## Search over pressure for a chosen lattice parameter c of AlH3 (R-3c)

A lattice parameter c of 11.119 Å, within 0.040 Å, is targeted for AlH3 (R-3c) by varying the pressure. All runs were made in GPAW with LDA. Apart from 0, 5, 10, 15 and 20 GPa, no settings are accessible to the runs.

The first run, at 0 GPa, gives 11.664 Å. The value so far is too high. Since pressure usually shortens the lattice parameters, the next run uses 10 GPa, which gives 11.259 Å. The linear estimate based on the last two points is about 13.5 GPa. Since 15 GPa is the nearest setting that can be used, it was run next and yields 11.098 Å. This falls within the tolerance, so the search is complete after three runs.